Searching among crystals that contain titanium for a chosen formation energy

Here the search runs over 14 crystals that contain titanium: the aim is a formation energy of -0.54 eV/atom, within 0.07 eV/atom, and each candidate is calculated on its own with r2SCAN in VASP 6.6.1. The table that follows sets out the mean nearest-neighbour distance for each candidate, taken from earlier calculations.

| candidate | structure | mean nearest-neighbour distance (Å) |
|---|---|---|
| Ti4CN | Cmmm | 2.091 |
| TiTaVAl5 | P4/mmm | 2.734 |
| Ti2SnPb3O9 | Pmm2 | 2.038 |
| ZrTi2SnS8 | C2/m | 2.469 |
| ZrTi7Si8 | Pmmm | 2.643 |
| HfTiC2 | P4/mmm | 2.245 |
| TiMoCN | R3m | 2.124 |
| Ti2SiGe3 | C2 | 2.599 |
| TiPd | P4/nmm | 2.614 |
| Ti2SnPb3O9 | P4mm | 2.056 |
| TiTa2NbC4 | C2/m | 2.202 |
| HfTi2V2N5 | R-3m | 2.112 |
| La3Sc2TiO9 | Cmmm | 2.115 |
| ZrTi3NbN5 | I4mm | 2.120 |

Among crystals that contain titanium, a larger mean nearest-neighbour distance has usually gone hand in hand with a higher formation energy. That pattern steers the search. The search opens with TiTaVAl5, and the result is -0.36 eV/atom. The last result is too high. Going to a smaller mean nearest-neighbour distance means ZrTi7Si8, with 2.643 Å, and its result is -0.52 eV/atom. That settles it: this is the crystal that meets the target of -0.54 eV/atom.